LaYO3 (P3m1): finding the biaxial strain in the (10-10) plane that gives the wanted mean nearest-neighbour distance

At what biaxial strain in the (10-10) plane does the mean nearest-neighbour distance of LaYO3 (P3m1) reach 2.296 Å, within 0.001 Å? We answer this with PBEsol calculations in VASP 6.6.1. The calculations can be done at -1.5, -1, -0.5 and 0 %. No other settings are available.

The first try is at 0 %, and it gives 2.308 Å. With the value too high, we look to what we know: stretching a crystal usually moves its atoms apart. This points to -0.5 %, which gives 2.304 Å.

A straight line through the last two points meets the target at roughly -1.50 %. So we try -1.5 % next. The result is 2.296 Å. The search ends here, after three runs, since this result meets the target within the tolerance.